Our candidates are 11 films that contain nitrogen. The goal is a density of states near the Fermi level of 0.91 states/eV per atom, within 0.01 states/eV per atom. Each calculation uses PBE in the unnamed code and covers one crystal.

Here is the mean nearest-neighbour distance of each candidate, as found in earlier calculations.

```
candidate         crystal structure                    film  mean nearest-neighbour distance (Å)
Ta3Nb2N5(11-20)                   –  7 Å, Nb at the surface                                2.154
Zr2Ti2VN5(010)                 Immm                   4.4 Å                                2.109
Ti2N(001)                    rutile                   9.1 Å                                2.019
HfWN2(11-20)                  P-6m2                   4.4 Å                                2.100
Ti2Mo2CN(100)                 I-4m2                   4.2 Å                                2.026
TiNb3C2N2(11-20)              P-6m2                   4.6 Å                                2.023
TaN(11-20)                  WC type                   7.4 Å                                2.150
TaW2MoN4(11-20)                P3m1                   5.7 Å                                2.078
TiTaN2(10-10)                 P-3m1                  10.2 Å                                2.125
ZrHfN2(010)                    C2/m                   7.9 Å                                2.172
HfVN2(001)                     Pmmn                  10.2 Å                                2.126
```

We can lean on earlier results for films that contain nitrogen. In those, crystals with a larger mean nearest-neighbour distance mostly had a lower density of states near the Fermi level. The choice follows this trend. First up is HfWN2(11-20), with a density of states near the Fermi level of 0.80 states/eV per atom. We are below the target. So we look for a smaller mean nearest-neighbour distance. TaW2MoN4(11-20), at 2.078 Å, gives 0.78 states/eV per atom. The rule of thumb fails for TaW2MoN4(11-20). Its result is further from the target. Other things matter besides the mean nearest-neighbour distance. We go on. We are below the target. So we look for a smaller mean nearest-neighbour distance. Ti2Mo2CN(100), at 2.026 Å, gives 0.75 states/eV per atom. The result for Ti2Mo2CN(100) moved away from the target. That goes against the rule of thumb. So the mean nearest-neighbour distance is not all that counts. The search goes on. We are below the target. So we look for a smaller mean nearest-neighbour distance. Ti2N(001), at 2.019 Å, gives 0.91 states/eV per atom. That is close enough to 0.91 states/eV per atom. This crystal is the one we wanted.